Target: an effective hole mass of 0.631 mₑ, within 0.030 mₑ, among 11 crystals of four elements. Calculations run one candidate at a time, with r2SCAN+D4 in VASP. Geometries come from an earlier relaxation with PBEsol. From earlier calculations, band gap for each candidate is as follows.

| candidate | band gap (eV) |
|---|---|
| Al2GaInSb4 (Pmm2) | 0.79 |
| CuSbSeO (R3m) | 0.46 |
| AlGa2BN4 (P-42m) | 3.37 |
| AlGaIn2S6 (R3) | 1.56 |
| Al2Ga2AsP3 (Pm) | 1.53 |
| CaZnCd2O4 (Amm2) | 0.95 |
| Mg4Te2SeS (Cm) | 2.49 |
| Mg2ZnCdO4 (P4mm) | 1.23 |
| Li6HS2I (C2) | 3.58 |
| NaSbSeO (R3m) | 1.56 |
| La2CuAgSe4 (Pma2) | 1.29 |

Guide for the choice: in earlier results for crystals of four elements, band gap and effective hole mass mostly rise together, a larger band gap with a larger effective hole mass.

A first calculation for Al2Ga2AsP3 gives 0.329 mₑ.

That is below the target, so the next candidate should have a larger band gap: AlGa2BN4, whose band gap is 3.37 eV. It gives 0.612 mₑ.

Found after two runs: this crystal is within the tolerance of the target value.